### Selecting from crystals of space group P-4m2 by minimum direct gap

Which of 15 crystals of space group P-4m2 has a minimum direct gap of 2.71 eV, within 0.10 eV? We compute the minimum direct gap one candidate at a time with LAK in VASP. The geometries come from an earlier PBEsol relaxation. Known values of the mean atomic mass for the candidates:

```
candidate  mean atomic mass (u)
AlInAs2                   72.91
ZnPbTe2                  131.94
ZrHf3O8                   62.89
SiSnC2                    42.70
Zr3HfS8                   59.05
HfTiO4                    48.39
SiGe3                     61.49
Zr3HfO8                   48.35
GaAlAs2                   61.64
LuNbO4                    55.31
ZrSiO4                    30.55
ZrHf3S8                   73.60
YTaO4                     55.64
ZrHf3Se8                 104.87
ZrTiO4                    33.85
```

Earlier results show that, for crystals of space group P-4m2, the minimum direct gap is mostly smaller when the mean atomic mass is higher. This guides which candidate comes next.

First up is ZrTiO4: 3.02 eV. Too high. Next is SiSnC2, with the higher mean atomic mass of 42.70 u, giving 2.65 eV. The target, 2.71 eV, is met within tolerance, so the search ends with this crystal after two runs.